This memo records a search for the pressure at which Sr2VInS6 (Pmm2) reaches a density of 3.99 g/cm³, give or take 0.03 g/cm³. All runs use PBEsol in the unnamed code. The settings open to me are 0, 2, 4 and 8 GPa. Nothing in between can be run.

The first run, at 2 GPa, gives 3.86 g/cm³. Status: the value is too low. From physics, pressure raises the density. I therefore ran 8 GPa next, which returned 4.24 g/cm³. A straight line through the last two runs reaches the target at about 4.1 GPa. The nearest available setting is 4 GPa, which gives 4.00 g/cm³. That is within tolerance, so I stopped there.